**Selecting from crystals of four elements by volume per atom**

We have 12 crystals of four elements and want one with a volume per atom of 9.839 Å³, give or take 0.800 Å³. The volume per atom is obtained from PBEsol calculations in VASP, for one candidate after another. As a guide, the following table lists the mean atomic mass of each candidate, which is known beforehand.

| candidate | mean atomic mass (u) |
|---|---|
| CsLiPb2Br6 (P4/mmm) | 103.37 |
| CeWPb2S6 (P4/mmm) | 93.07 |
| Sr2CrAgO4 (P4/mmm) | 49.89 |
| Sn4TeSeS6 (R3m) | 72.81 |
| AgP2HO6 (R32) | 26.68 |
| TaAlW2Mo4 (R-3m) | 119.93 |
| BaNi2As2O8 (R-3) | 40.97 |
| Al2GaP2N (Cm) | 33.27 |
| SrCa2PbO (P4/mmm) | 78.20 |
| Cr2Mo2CN3 (P-3m1) | 43.74 |
| Zr2HfGeS8 (Pmm2) | 57.50 |
| GeBiSbTe4 (R3m) | 130.54 |

For crystals of four elements, previous results suggest that the volume per atom is mostly larger where the mean atomic mass is higher. The choice is guided by this. For the first candidate, GeBiSbTe4, the calculation gives 29.766 Å³. The result lies above the target. We therefore move to Zr2HfGeS8, with a lower mean atomic mass of 57.50 u, and obtain 19.453 Å³. That is too high, so next we take a crystal with a lower mean atomic mass: AgP2HO6, whose mean atomic mass is 26.68 u. It gives 7.940 Å³. A linear estimate based on the last two results suggests a mean atomic mass of about 31.76 u. We therefore calculate Al2GaP2N, whose mean atomic mass of 33.27 u is the nearest remaining, and find 16.494 Å³. The search ends without a match. On the results so far and the rule guiding the search, the crystal sought should have a mean atomic mass between 26.68 u and 33.27 u, yet none of the untried candidates falls in that range. The closest result was that of AgP2HO6, at 7.940 Å³.